At which biaxial strain in the (001) plane does the density of Sr3Ti2NbO9 (P4/mmm) come to 5.197 g/cm³, within 0.020 g/cm³? We settle this by calculations with PBE in VASP 6.6.1. Calculations are available only at the following settings: -4.5, -3, -1.5 and 0 %.

The first run, at -3 %, gives 5.420 g/cm³. The value so far is too high. Since stretching a crystal usually lowers its density, the next setting to try is -1.5 %, which gives 5.311 g/cm³. Following a straight line through the previous two results leads to about +0.1 %, so the next run is at 0 %. It gives 5.202 g/cm³. Since this agrees with 5.197 g/cm³ within the tolerance, the search is complete after three runs.